Goal: find which of 10 crystals that contain selenium has a band gap of 1.64 eV, within 0.08 eV. We calculate the band gap one candidate at a time with LMBJ in VASP. Structures come from an earlier relaxation with r2SCAN.

The candidates with their known mean atomic mass:

| candidate | mean atomic mass (u) |
|---|---|
| ZnCd3Se4 (P3m1) | 89.8 |
| CaWSe4 (I4_1/a) | 90.0 |
| Mg6Te5Se (C2/m) | 71.9 |
| PbSe2 (Pbcn) | 121.7 |
| In2AgBiSe2 (I-4m2) | 117.4 |
| AlGaSe2 (I4/mcm) | 63.7 |
| CdSe (wurtzite) | 95.7 |
| Sn6Te5Se (C2/m) | 119.1 |
| B2SeC (I-42d) | 28.2 |
| In2CuBiSe2 (I-4m2) | 110.0 |

Earlier work on crystals that contain selenium suggests a rule of thumb: where the mean atomic mass is higher, the band gap is mostly smaller. We follow it here.

First candidate: Sn6Te5Se, with a band gap of 0.15 eV. Below target. Next is Mg6Te5Se, with a lower mean atomic mass (71.9 u). Result: 1.18 eV. Too low, so we chose AlGaSe2, with a lower mean atomic mass of 63.7 u. It gives 0.43 eV. Not what the rule of thumb predicted: AlGaSe2 is further off. Mean atomic mass isn't everything here. On to the next. Since the result is too low, B2SeC is chosen next for its lower mean atomic mass of 28.2 u, and it gives 1.69 eV. So this crystal is the one the search was after. Done after four runs.